In this part I wanted to find out at which biaxial strain in the (001) plane the net spin moment per atom of Fe2CoPd (P4/mmm) reaches 1.81 μB, within 0.01 μB. To answer this I ran calculations with vdW-DF-cx in VASP 6.6.1. All structures were taken from an earlier relaxation with PBE. I could only run the calculations at -4.5, -3, -1.5 and 0 %.

I started at 0 % and got 1.92 μB.

The starting setting was already at the limit of the range, and the value was too high, so only one direction was left to search. The run with −3 % gave 1.87 μB.

That step was in the right direction, though not large enough, so I kept going to −4.5 %. There I got 1.81 μB.

The result is within the tolerance, which ended the search after three runs.